This section identifies which of 9 point defects in crystals that contain silicon has a maximum gap near the Fermi level of 1.91 eV, within 0.07 eV. We calculated candidates one by one with GFN1-xTB in tblite. The table below lists the distance to the site's neighbours of each candidate from earlier calculations.

| candidate | crystal structure | defect | mean distance to neighbours (Å) |
|---|---|---|---|
| SiC7 | P-42m | B-doped, −1% biaxial strain in the (001) plane, cell of 32 atoms | 1.6112 |
| SiC3 | P3m1 | As-doped, cell of 36 atoms | 1.9967 |
| Si3Ge2 | C2/m | 8.33% B | 2.1478 |
| SiGe5C6 | P31m | 6.67% Al | 2.0640 |
| SiGe4 | R-3m | As-doped, cell of 30 atoms | 2.5529 |
| Si5SnC6 | R3 | Sb-doped, cell of 48 atoms | 2.2750 |
| SiC | I-4m2 | N-doped, +1% biaxial strain in the (001) plane, cell of 32 atoms | 1.9287 |
| SiGe | R3m | Bi-doped, cell of 42 atoms | 2.6979 |
| Si3PbC4 | P3m1 | Ta-doped, cell of 32 atoms | 2.1381 |

Earlier results for point defects in crystals that contain silicon show that those with a larger distance to the site's neighbours mostly have a smaller maximum gap near the Fermi level. We used this to guide the choice.

The first candidate is As-doped SiC3. Its maximum gap near the Fermi level is 0.81 eV.

To raise the result, we chose B-doped SiC7, whose distance to the site's neighbours is smaller (1.6112 Å). This gives 4.98 eV.

A straight line through the last two results points to a distance to the site's neighbours near 1.8950 Å. The nearest candidate left is N-doped SiC (1.9287 Å), and it gives 1.78 eV.

The search ended without a match. From the results so far and the search rule, the wanted crystal should have a distance to the site's neighbours between 1.6112 Å and 1.9287 Å. None of the untried candidates lies in this range. The closest result was that of N-doped SiC, with 1.78 eV.